# Setting the strain along [001] under uniaxial stress for a target volume per atom in TiSiO4 (C2)

At which strain along [001] under uniaxial stress does the volume per atom of TiSiO4 (C2) reach 19.033 Å³, to within 0.040 Å³? Calculations with rigid-ion Morse in LAMMPS 22 Jul 2025 answer the question. The available runs cover 0, +1.5, +3 and +4.5 % and nothing in between.

The first run, at 0 %, gives 18.232 Å³. So far the result is too low, and stretching a crystal usually gives it more volume. That points the search toward +3 %, where the value becomes 18.902 Å³. The value moved toward the target without reaching it. Going further on, to +4.5 %, gives 19.025 Å³. This lies close enough to the target to end the search.